### Volume per atom of InAs (zinc blende) versus strain along [110] under uniaxial stress: search for a target value

Runs with PBEsol in VASP determine at which strain along [110] under uniaxial stress the volume per atom of InAs (zinc blende) comes to 28.53 Å³, within 0.01 Å³. Results can be obtained for 0, +0.8, +1.6 and +2.4 %, but not for intermediate or other settings.

The first run, at +0.8 %, gives 28.35 Å³. Because stretching a crystal usually gives it more volume, a value that is too low points to the next setting, +2.4 %. It gives 28.53 Å³. This is within tolerance of the target, 28.53 Å³, and the search ends after two runs.